At what biaxial strain in the (100) plane does the density of states near the Fermi level of Hf2Rh (I4/mcm) reach 1.162 states/eV per atom, within 0.009 states/eV per atom? Calculations with r2SCAN in VASP 6.6.1 answer this. The choice of setting is limited to -1, 0, +1 and +2 %.

The first run, at 0 %, gives 1.103 states/eV per atom. The value is too low, and one point gives no direction. A second run at +2 % gives 0.976 states/eV per atom. A straight line through the last two results points to -0.9 %. The nearest setting we can use is -1 %. It gives 1.161 states/eV per atom. This is within the tolerance. The search ends.